The question is which of 14 crystals that contain zirconium reaches a shear modulus of 103.69 GPa, to within 4.00 GPa. Each candidate is calculated in turn using PET-OMat-S in UPET. Earlier calculations provide the mean nearest-neighbour distance of each candidate, as listed below.

```
candidate         structure  mean nearest-neighbour distance (Å)
Zr3NbC4               Pm-3m                                 2.33
ZrSiC2                  R3m                                 1.99
Zr2Ta3                 R-3m                                 2.91
BaZrGa6              P4/mmm                                 2.99
Li5ZrP3                C2/c                                 2.54
ZrHfCu2Si4             P4mm                                 2.55
ZrAl2Sn                Pmm2                                 2.94
ZrPtGe         half-Heusler                                 2.69
ZrTiNiSi3              Amm2                                 2.55
ZrHf2Ti2N5             Imm2                                 2.19
ScZr5GaTe2             Amm2                                 2.86
ZrVSi4                 F222                                 2.57
Zr4In2FeCo2Ni          Amm2                                 2.66
ZrHf3N4                C2/m                                 2.26
```

The choice was guided by earlier results for crystals that contain zirconium, among which those with a larger mean nearest-neighbour distance mostly have a lower shear modulus. We start with Zr2Ta3, which gives a shear modulus of 17.46 GPa. The value lies below the target. The next candidate, Zr3NbC4, has a smaller mean nearest-neighbour distance of 2.33 Å and gives 167.06 GPa. From a straight line through the last two results, the target should lie at a mean nearest-neighbour distance of about 2.58 Å. ZrVSi4, at 2.57 Å, is the nearest of those left and gives 102.00 GPa. The result matches the target of 103.69 GPa within the tolerance, so this crystal is the one sought.